Among 17 crystals of space group I-4m2, the search looks for a density of 3.707 g/cm³, within 0.200 g/cm³. Each candidate is calculated in turn with MACE-MPA-0 in MACE 0.3.16. The table gives the known mean atomic mass for every candidate.

| candidate | mean atomic mass (u) |
|---|---|
| Cd3Te2S | 104.08 |
| CdNiPCl | 59.38 |
| Al2GaP2N | 33.27 |
| AlGa2P3 | 43.23 |
| TaAlO4 | 45.32 |
| MnCoSb | 78.54 |
| LaSiGe | 79.88 |
| LuTaSi2O8 | 45.01 |
| ZrNiPtSi2 | 80.23 |
| CaLiNiP2 | 33.53 |
| GaIn2P3 | 65.38 |
| ZrHfO4 | 55.62 |
| Ge2SnPb2C | 115.06 |
| MgZn2O3 | 33.84 |
| GaGeSbSe4 | 82.86 |
| CeCuAgGe2 | 91.36 |
| Al3As2P | 43.63 |

Among crystals of space group I-4m2, a higher mean atomic mass has mostly gone with a higher density in earlier results, and the choice follows this. The first candidate is MgZn2O3. Its density comes out at 4.550 g/cm³. Too high, so next is Al2GaP2N, with its lower mean atomic mass (33.27 u). It comes out at 3.331 g/cm³. To bring the value up, CaLiNiP2 follows, whose mean atomic mass of 33.53 u is higher. Result: 3.639 g/cm³. This crystal is the one looked for, found after three runs.